# A target band gap among crystals that contain zinc

Search among 14 crystals that contain zinc for a band gap of 1.50 eV, within 0.09 eV. Each candidate is calculated separately with PW91, using ABINIT. Before these calculations, the structures were relaxed with PBEsol.

The following table lists the mean atomic mass of the candidates, which is known beforehand.

```
candidate          mean atomic mass (u)
Mg2ZnCdTe4 (P3m1)                  92.1
ZnCdTe2 (R3m)                     108.2
ZnS (R3m)                          48.7
MgZnTe2 (P-4m2)                    86.2
Mg2ZnCdS4 (P3m1)                   44.3
ZnS (P6_3mc)                       48.7
ZnS (NiAs type)                    48.7
ZnSnTe2 (P-4m2)                   109.8
Zn2SeS (P3m1)                      60.4
ZnS (zinc blende)                  48.7
ZnPbTe2 (P-4m2)                   131.9
MgZn2CdTe4 (Cm)                    97.2
ZnGa4CdO8 (F-43m)                  41.8
MgZn2Ag (Heusler)                  65.7
```

In earlier results for crystals that contain zinc, the mean atomic mass and the band gap mostly move in opposite directions: a higher mean atomic mass, a smaller band gap. This trend guides the search among the candidates.

We start with ZnS (P6_3mc). The result is 2.21 eV. Too high. Next is a crystal with a higher mean atomic mass, namely MgZn2Ag (65.7 u), which gives 0.00 eV. Too low. Next is a crystal with a lower mean atomic mass, namely Zn2SeS (60.4 u), which gives 1.53 eV. The result is within the tolerance, so this is the crystal that was looked for.